This section asks which biaxial strain in the (100) plane gives Ge2BiSbTeSe4 (Cm) a mean nearest-neighbour distance of 2.672 Å, within 0.001 Å. Each run is a PET-OMat-S calculation in UPET. Runs can be carried out at -3.6, -2.4, -1.2 and 0 % but not in between or beyond these settings.

We start at 0 %, which gives 2.664 Å. With the first run already at an end of the range and its value too low, there was just one direction left to go. Moving that way to -1.2 % gave 2.666 Å. The last step went the right way but not far enough, so we continue to -2.4 %. It gives 2.672 Å. That is within the tolerance, so the search stops here.

The runs discussed so far are gathered below, listed in the sequence in which they were done.

| strain (%) | mean nearest-neighbour distance (Å) |
|---|---|
| 0 | 2.664 |
| -1.2 | 2.666 |
| -2.4 | 2.672 |